I ask at which pressure the lattice parameter a of Co (hcp) reaches 2.4149 Å, within 0.0030 Å, and answer it with PBEsol calculations in VASP. For this question I am restricted to runs at 0, 5, 10, 15 and 20 GPa.

Beginning with 0 GPa, I get 2.4545 Å. The value so far is too high. Since pressure usually shortens the lattice parameters, I move to 10 GPa, which gives 2.4228 Å.

I keep going the same way, to 20 GPa, since the last step did not go far enough. It yields 2.3967 Å. On a straight line through the last two runs the target lies at about 13.0 GPa, so I go to 15 GPa, the nearest setting on offer. It gives 2.4091 Å. I end the search without a match. Between 10 GPa and 15 GPa, two neighbouring settings, the result passes 2.4149 Å, yet both fall outside the tolerance. Of the two, 15 GPa comes closest with 2.4091 Å. Interpolating linearly, I place the target at about 12.9 GPa.